Search for the pressure at which Al4As3N (Amm2) reaches a set lattice parameter b

I want to find the pressure at which Al4As3N (Amm2) has a lattice parameter b of 7.55 Å, within 0.01 Å. For this, I run r2SCAN calculations in VASP. My calculations are restricted to the settings 0, 2, 4, 6 and 8 GPa, so I cannot evaluate any value in between.

My first calculation is at 0 GPa, with a result of 7.60 Å.

The result so far is too high. Since pressure usually shortens the lattice parameters, I move to 2 GPa, which gives 7.56 Å. With this the target is met, and I close the search after two runs.